The aim is to find, among 11 crystals that contain lanthanum, one with a mean nearest-neighbour distance of 1.85 Å within 0.05 Å. Candidates are calculated one after the other with PBEsol in Quantum ESPRESSO 7.5.

The mean atomic mass of each candidate is already known and is listed below.

| candidate | mean atomic mass (u) |
|---|---|
| La2CrO6 (I-42m) | 47 |
| LaAu2 (P6/mmm) | 178 |
| LaZnNi4 (P-6m2) | 73 |
| KLaZr2O6 (P4/mmm) | 46 |
| LaCN2Cl (P2_1/m) | 43 |
| LaZn (CsCl type) | 102 |
| La2Y2ScAl3O12 (P-4) | 39 |
| LaYTaNbO8 (P2) | 52 |
| NaLaTe2 (R-3m) | 104 |
| La3ScN (Pm-3m) | 95 |
| LiLaV2O7 (I-4m2) | 33 |

Since earlier results for crystals that contain lanthanum mostly pair a higher mean atomic mass with a larger mean nearest-neighbour distance, the candidates are chosen accordingly.

A first calculation for LaYTaNbO8 gives 1.99 Å. The result exceeds the target. The next candidate therefore has a lower mean atomic mass: La2Y2ScAl3O12 (39 u), which gives 1.99 Å. Above the target, the search moves to a lower mean atomic mass and takes LiLaV2O7 (33 u). This gives 1.90 Å. The crystal matches the target value 1.85 Å within the tolerance, which ends the search.